**Which of the crystals of space group P4/mmm that contain molybdenum comes closest to the wanted density**

Candidates from a set of 10 crystals of space group P4/mmm that contain molybdenum are calculated in turn, with PET-OMat-S in UPET 0.3.1, until one has a density within 0.30 g/cm³ of 12.92 g/cm³. Known values of mean atomic mass for the candidates are listed below.

```
candidate    mean atomic mass (u)
Ti2NbAl12Mo                    38
Nb2VMoSi8                      46
Ti2GaMo                        65
WMoO6                          47
Ta2NbMo3                      124
WMo2                          125
Rh2WMo                        121
NbMo3                          95
HfNbCr2Mo4                     95
Co4Ni5Mo3                      68
```

In earlier results for crystals of space group P4/mmm that contain molybdenum, the mean atomic mass and the density mostly rise together: a higher mean atomic mass comes with a higher density. The search uses this.

The search starts with Ti2NbAl12Mo, which gives 4.03 g/cm³. The result falls short of the target. The next candidate should have a higher mean atomic mass, and Ta2NbMo3, at 124 u, is chosen. It yields 12.18 g/cm³. To raise the value, a candidate with a higher mean atomic mass is taken: WMo2, at 125 u. The result is 13.07 g/cm³. The target is reached with WMo2, at 13.07 g/cm³, after three runs.